Among 13 crystals of four elements, we look for a band gap of 4.2 eV within 0.2 eV, computing each candidate with r2SCANh in VASP 6.6.1. The structures come from a prior relaxation with r2SCAN.

The following table gives the known mean atomic mass of each candidate:

| candidate | mean atomic mass (u) |
|---|---|
| LaAl2BiO6 (P-3m1) | 49.78 |
| Ga2CuAsS2 (I-4m2) | 57.01 |
| AlIn3As3N (P3m1) | 76.28 |
| Mg2Zn2TeS3 (P3m1) | 50.39 |
| KHf2BiO6 (I-42m) | 70.11 |
| ScGa11Ge6O30 (P1) | 35.99 |
| AlGaIn4As6 (Cm) | 83.79 |
| Sr2ScNbO6 (I4/m) | 40.91 |
| SrCuTeF (P4/nmm) | 74.44 |
| LuScTa2O8 (P2) | 59.15 |
| Ta3Nb3As5P (Cm) | 102.26 |
| ZrSnSe2S2 (Cm) | 72.00 |
| SrHfFe2O6 (R3) | 47.38 |

Among crystals of four elements, a higher mean atomic mass has mostly gone together with a smaller band gap in earlier results, and the search makes use of this.

We start with SrHfFe2O6. The calculation gives 3.0 eV. This is too low, so we take a crystal with a lower mean atomic mass next: ScGa11Ge6O30, whose mean atomic mass is 35.99 u. It gives 4.3 eV. The value meets the target of 4.2 eV within the tolerance, so this crystal is the one we want.